To find a crystal among 11 films that contain germanium with an electron affinity of 1.69 eV to within 0.07 eV, sequential PBE calculations were carried out in CP2K 2026.2. Prior to these calculations, the structures were relaxed with PBEsol. Earlier calculations had provided the band gap for every candidate, as summarised in the following table.

| candidate | crystal structure | film | band gap (eV) |
|---|---|---|---|
| SiGeN2O(100) | P2_1 | 14.4 Å | 3.061 |
| Ag2GeS3(010) | Cmc2_1 | 6.9 Å | 1.298 |
| Ge5Te3S2(010) | Cm | 8.0 Å | 0.777 |
| SiGe2Sn(100) | Pmn2_1 | 10.3 Å, H-capped | 0.934 |
| MgGeN2(11-20) | R-3m | 8.9 Å | 0.550 |
| Si6Ge3C(010) | Cm | 3.8 Å | 0.730 |
| SiGe2(11-20) | P3m1 | 4.0 Å, H-capped | 2.116 |
| Si2GeC(100) | Pmn2_1 | 8.5 Å | 0.356 |
| HfGeO4(100) | Cmmm | 9.7 Å | 0.632 |
| GeSe2(110) | I-42d | 12.2 Å | 1.413 |
| Y2HfGeO7(010) | Cm | 4.6 Å | 3.182 |

Among films that contain germanium, a larger band gap had mostly gone with a smaller electron affinity in earlier results, and this was used to select the next candidate.

The first candidate was HfGeO4(100), with a calculated electron affinity of 7.19 eV.

To lower the result, we selected Y2HfGeO7(010), whose band gap of 3.182 eV was larger, and obtained 1.73 eV.

This value fell within the tolerance, so the crystal was accepted and the search was concluded.